Matching a wanted band gap within a set of crystals of three elements

Among 12 crystals of three elements, one with a band gap of 1.500 eV, within 0.060 eV, is sought. Calculations with PBEsol+D3 in GPAW are run one candidate at a time.

The table below gives the mean atomic mass of each candidate, which is already known.

| candidate | mean atomic mass (u) |
|---|---|
| Ga4AsN3 (P-43m) | 49.48 |
| GaB3N4 (P-43m) | 19.77 |
| AlB3Sb4 (Amm2) | 68.31 |
| GaAlSb2 (P-4m2) | 85.06 |
| Al2GaP3 (P3m1) | 36.10 |
| Al6AsP5 (P3m1) | 32.64 |
| CuSbI4 (P2/m) | 115.48 |
| GaBiS3 (R3c) | 74.98 |
| AlIn2As3 (I-4m2) | 80.23 |
| Al2GaAs3 (P3m1) | 58.08 |
| AlBiS3 (R3c) | 66.43 |
| In2BiAs (P-4m2) | 128.39 |

We choose candidates using a trend in earlier results for crystals of three elements. In these, the band gap is mostly smaller when the mean atomic mass is higher.

For CuSbI4, the first candidate, the calculated band gap is 0.467 eV. Since the value is too low, we move to a lower mean atomic mass. The candidate is AlIn2As3 (80.23 u), which gives 0.398 eV. The result for AlIn2As3 went the wrong way. The mean atomic mass is clearly not the only factor. The search goes on. Since the value is too low, we move to a lower mean atomic mass. The candidate is Ga4AsN3 (49.48 u), which gives 0.000 eV. Ga4AsN3 does not follow the rule of thumb. Its result lies further from the target, which shows that the mean atomic mass is not all that counts. The search continues. Since the value is too low, we move to a lower mean atomic mass. The candidate is GaB3N4 (19.77 u), which gives 3.585 eV. The last two results, on a straight line, put the target near 37.05 u in mean atomic mass. The nearest remaining candidate, Al2GaP3 (36.10 u), gives 1.413 eV. By a linear estimate, the target needs a mean atomic mass of about 35.45 u. Among the remaining crystals, Al6AsP5 is closest at 32.64 u. Its result is 1.505 eV. The result is close enough to the target of 1.500 eV. This crystal is the answer, found after six runs.